To identify which of 12 films that contain tantalum has a work function of 4.13 eV within 0.05 eV, we compute the work function of individual candidates sequentially with PBEsol in VASP. The mean nearest-neighbour distance of each candidate, known from earlier calculations, is listed below.

<table>
<tr><th>candidate</th><th>crystal structure</th><th>film</th><th>mean nearest-neighbour distance (Å)</th></tr>
<tr><td>ScTaB2(100)</td><td>Pmn2_1</td><td>9.4 Å</td><td>2.0701</td></tr>
<tr><td>ZrTaN(100)</td><td>P4/nmm</td><td>4.6 Å</td><td>2.0787</td></tr>
<tr><td>Ta2Se(100)</td><td>P4/nmm</td><td>8.4 Å</td><td>2.6509</td></tr>
<tr><td>HfTaIr6(111)</td><td>–</td><td>9 Å, Ta at the surface</td><td>2.6628</td></tr>
<tr><td>HfTaSi2(11-20)</td><td>R-3m</td><td>7.3 Å</td><td>2.5225</td></tr>
<tr><td>HfTaCN(11-20)</td><td>R3m</td><td>4.7 Å</td><td>2.1499</td></tr>
<tr><td>TaAlOs2(110)</td><td>Heusler</td><td>4.4 Å</td><td>2.5453</td></tr>
<tr><td>Ta2NbN3(010)</td><td>Amm2</td><td>7.3 Å</td><td>2.1323</td></tr>
<tr><td>MgTa2CdN4(110)</td><td>–</td><td>9 Å, Cd at the surface</td><td>2.1271</td></tr>
<tr><td>TaCo3(111)</td><td>Cu3Au type</td><td>10.4 Å</td><td>2.4887</td></tr>
<tr><td>TaC(11-20)</td><td>WC type</td><td>10.6 Å</td><td>2.1717</td></tr>
<tr><td>TaFeSb(110)</td><td>half-Heusler</td><td>8.3 Å</td><td>2.4496</td></tr>
</table>

Among films that contain tantalum, previous calculations indicate that a larger mean nearest-neighbour distance generally accompanies a larger work function, and the selection is made accordingly.

1. Calculation of the work function of TaFeSb(110), the first candidate, gives 4.32 eV.
2. The result being too high, the search proceeds to TaC(11-20), whose mean nearest-neighbour distance of 2.1717 Å is smaller. It returns 4.12 eV.

With this result, the desired crystal has been found after two runs in total.